The question is at which biaxial strain in the (0001) plane the band gap of GaBP2 (P3m1) reaches 1.21 eV, within 0.02 eV. I approached it with HSE06@PBE calculations in GPAW 26.7.0. The geometries used here come from an earlier relaxation with PBEsol. Runs are possible at -1, 0, +1 and +2 % and at no other settings.

At 0 %, the calculation gives 1.02 eV.

The value is below the target. Since one point does not indicate the direction, I tried -1 % next, which gave 0.89 eV.

Linearly, the target would be reached at about +1.5 %. The nearest setting available is +1 %, and it yields 1.13 eV.

A straight line through the last two runs reaches the target at about +1.7 %. The nearest available setting is +2 %, which gave 1.22 eV.

This agrees with 1.21 eV within the tolerance, so no further runs are needed.